At which strain along a shortest lattice vector under uniaxial stress does the effective hole mass of GaSe (single layer) reach 2.932 mₑ, within 0.007 mₑ? Answered by PBEsol calculations in GPAW. The settings are limited to 0, +0.5, +1 and +1.5 %.

Run 1, at 0 %, gives 3.054 mₑ. With the first run at an end of the range and its value too high, only one direction is left. Running +0.5 % gives 2.983 mₑ. The last two points, joined by a straight line, give about +0.86 %. Closest available is +1 %, giving 2.937 mₑ. This lies within tolerance. No further runs are needed.